# The biaxial strain in the (010) plane at which CuAu2Sn3 (Cm) reaches a given density

For CuAu2Sn3 (Cm), the density should be 10.528 g/cm³, within 0.010 g/cm³. Which biaxial strain in the (010) plane gives this? r2SCAN calculations in VASP are used to find out. We can run the calculation at -3, -2, -1 and 0 % only.

At -3 %, the first run gives 10.714 g/cm³.

So far the value is too high. Since stretching a crystal usually lowers its density, we move to -1 %. The result is 10.530 g/cm³.

This is within the tolerance. The search ends.